## Search over pressure for a target mean nearest-neighbour distance in Pd2Ge (P6_3/mmc)

For Pd2Ge (P6_3/mmc), we vary the pressure until the mean nearest-neighbour distance matches 2.5771 Å within 0.0020 Å. All runs use PET-OMat-S in UPET. The available settings are limited to 0, 2.5, 5, 7.5 and 10 GPa.

Our starting point is 0 GPa, with a result of 2.6119 Å. We know that pressure usually brings the atoms closer together. As the present value is too high, the search continues with 2.5 GPa and obtains 2.5975 Å. The last two runs define a straight line that meets the target at about 6.0 GPa. We therefore calculate at 5 GPa, the nearest option, which gives 2.5841 Å. The last step went the right way but not far enough, so we continue to 7.5 GPa. This gives 2.5717 Å. The target of 2.5771 Å falls between the results of the adjacent settings 5 GPa and 7.5 GPa. Both miss the tolerance, so the search finds no suitable setting. The best of the two is 7.5 GPa, which gives 2.5717 Å, and a straight line between the results meets the target at about 6.4 GPa.